## La2YO2 (I4/mmm): setting the mean nearest-neighbour distance by adjusting the strain along [100] under uniaxial stress

The aim was a mean nearest-neighbour distance of 2.698 Å for La2YO2 (I4/mmm), within 0.001 Å, by adjusting the strain along [100] under uniaxial stress. All runs were r2SCAN calculations in the unnamed plane-wave code. The set-up only allows runs at 0, +1.2, +2.4 and +3.6 %, so I can't check any intermediate values.

I started at 0 %, which gave 2.703 Å. The first run used a setting at one end of the range, and its result was too high. That leaves only the settings on one side, so I tried +2.4 % next, which gave 2.692 Å.

Drawing a straight line through the last two results gives about +1.1 % for the target. The closest setting I could use was +1.2 %, and there the result was 2.698 Å. That falls within the tolerance, so no further runs were needed.